The candidates are 11 crystals that contain oxygen. The goal is a band gap of 4.6 eV, within 0.1 eV. We calculate the band gap of one candidate after another, with HSE06@PBE in GPAW 26.7.0. Relaxation of the structures was done earlier, with rev-vdW-DF2. The candidates and their known mean atomic mass are listed here.

```
candidate,mean atomic mass (u)
SrSnO2 (P2_1/m),59.6
MoCl2O2 (Pmc2_1),39.8
ZnCdGe2O4 (Cm),48.4
BaSnO2 (P4/nmm),72.0
ZrGeO3 (I4/m),42.4
NaPO3 (R3m),20.4
SnO (Pbcm),67.4
MgCdPb2O4 (P4mm),76.9
ZnGeO2 (P4/nmm),42.5
SnPb3O4 (I4mm),100.5
MgGeO2 (Pnma),32.2
```

Earlier results for crystals that contain oxygen help here. In these, the band gap is mostly smaller when the mean atomic mass is higher.

First candidate: ZnGeO2. Result: 2.5 eV. This is too low, so we need a lower mean atomic mass. NaPO3 has 20.4 u. Its result is 4.7 eV. This crystal fits. The search stops here.